## A search among films that contain sulfur for a chosen ionisation energy

I searched 13 films that contain sulfur for an ionisation energy of 5.008 eV, allowing 0.060 eV. The calculations were made with LDA in SIESTA 5.4.2, one candidate after another. The calculations used crystal structures that had previously been relaxed with r2SCAN. As a starting point, here are the band gaps of the candidates from earlier calculations.

| candidate | crystal structure | film | band gap (eV) |
|---|---|---|---|
| Zr2HfS6(11-20) | P-3m1 | 4.7 Å | 0.3 |
| Cd5Se2S3(100) | I-4m2 | 4.2 Å | 2.1 |
| Pb2TeS(11-20) | R-3m | 4.4 Å | 1.4 |
| SnPb4S5(010) | Immm | 11.6 Å | 1.1 |
| Li3AlGa2Se3S3(010) | Cm | 5.5 Å | 1.5 |
| Mg3HgSe2S2(11-20) | P3m1 | 8.3 Å | 2.2 |
| ZnCdSeS(010) | Pmc2_1 | 7.0 Å | 1.9 |
| MgZn4S5(100) | Imm2 | 3.8 Å | 3.3 |
| GeSnSeS(11-20) | R3m | 6.0 Å | 0.9 |
| Zn2CdHg3Se3S3(10-10) | P31m | 6.2 Å | 1.9 |
| Ga2SeS(100) | Pmn2_1 | 9.3 Å | 1.1 |
| Cd5HgS6(010) | Cm | 12.6 Å | 1.3 |
| SnPb4TeS4(11-20) | R3m | 4.2 Å | 1.3 |

In earlier results for films that contain sulfur, the band gaps and ionisation energies mostly rise together, a larger band gap going with a higher ionisation energy. I used this when choosing among the candidates. The first calculation, for SnPb4TeS4(11-20), gave 4.681 eV. As the value was too low, I moved to ZnCdSeS(010), whose band gap of 1.9 eV is larger. It gave 6.060 eV. A linear estimate from the last two results gives a band gap of about 1.4 eV. The closest remaining candidate is Pb2TeS(11-20), with 1.4 eV, which gave 4.861 eV. A straight line through the last two results puts the target at a band gap of about 1.5 eV. Of the candidates left, Li3AlGa2Se3S3(010) comes nearest, at 1.5 eV, and it gave 5.045 eV. The search can stop here, as this crystal matches the target value, 5.008 eV.